## Screening crystals that contain potassium for a wanted maximum zone-centre phonon frequency without LO shift

This search goes through 12 crystals that contain potassium to find one with a maximum zone-centre phonon frequency without LO shift of 159.81 cm⁻¹, within 30.00 cm⁻¹. The maximum zone-centre phonon frequency without LO shift is calculated for one candidate at a time, using SevenNet-l3i5 in SevenNet 0.13.0. Earlier calculations give the mean nearest-neighbour distance for each candidate:

| candidate | mean nearest-neighbour distance (Å) |
|---|---|
| KAlRu2O6 (Imm2) | 1.952 |
| KLaTa2O6 (P4/mmm) | 2.188 |
| KScNb2O6 (P4/mmm) | 2.168 |
| KBrF6 (R-3) | 2.031 |
| KMgH3 (cubic perovskite) | 2.179 |
| RbKFe4As4 (Cmmm) | 2.570 |
| CsKSn2I6 (P4/mmm) | 3.384 |
| K4CdP2 (R-3m) | 2.933 |
| KRu2BiO6 (P4/mmm) | 2.131 |
| KSiB12 (P4/mmm) | 1.868 |
| KCeRu2O6 (P4/mmm) | 2.121 |
| KPbF3 (cubic perovskite) | 2.622 |

The choice is guided by a trend seen in earlier results for crystals that contain potassium: the ones with a larger mean nearest-neighbour distance mostly have a lower maximum zone-centre phonon frequency without LO shift.

The first candidate, KScNb2O6, gives 744.54 cm⁻¹. That is too high. The next candidate, K4CdP2, has a larger mean nearest-neighbour distance (2.933 Å) and gives 303.38 cm⁻¹. Too high, so the next candidate should have a larger mean nearest-neighbour distance. We take CsKSn2I6 (3.384 Å) and get 114.80 cm⁻¹. We stopped here without a match. Going by the results so far and the rule we searched with, the crystal we want should have a mean nearest-neighbour distance between 2.933 Å and 3.384 Å, but none of the untried candidates falls in that range. The closest we got was CsKSn2I6, at 114.80 cm⁻¹.